The biaxial strain in the (001) plane is sought at which ZnTe (zinc blende) has a minimum direct gap of 1.088 eV, within 0.010 eV, using calculations with PBEsol in VASP 6.6.1. No settings other than -1.5, 0, +1.5 and +3 % were accessible to the calculations.

The search starts at 0 %, which gives 1.235 eV. This is too high, and a single run does not show which way to go, so a second run is made at +1.5 %. It gives 1.095 eV. The search thus ends after two runs, the target of 1.088 eV being met within the tolerance.